We searched 13 crystals that contain phosphorus for a band gap of 10.4 eV (within 0.4 eV). The band gap of each candidate was computed in turn with GLLB-SC in GPAW 26.7.0. The crystal structures had been relaxed with PBE before these calculations. We start from the mean atomic mass, known in advance for all candidates:

```
candidate         mean atomic mass (u)
Al2GaP3 (Cmc2_1)                  36.1
AlGaInP3 (Imm2)                   50.7
GaIn2P3 (I-4m2)                   65.4
Ca2PI (R-3m)                      59.5
BPO4 (I-4)                        17.6
InPS4 (I-4)                       45.7
AlGa2As2P (Imm2)                  57.9
GaAlP2 (Pmn2_1)                   39.7
AlGa2P3 (I-4m2)                   43.2
GaPO4 (I-4)                       27.4
GaBP2 (P-4m2)                     35.6
Ga6AsP5 (C2)                      54.0
AlPO4 (I-4)                       20.3
```

We are guided by earlier results for crystals that contain phosphorus, in which a higher mean atomic mass mostly came with a smaller band gap. For AlGa2As2P, the first candidate, we obtain 1.9 eV. To bring the result up, we pick a crystal with a lower mean atomic mass, namely AlPO4 (20.3 u), and obtain 10.2 eV. This is within the tolerance of the target value, so this crystal is the one we were looking for, found after two runs.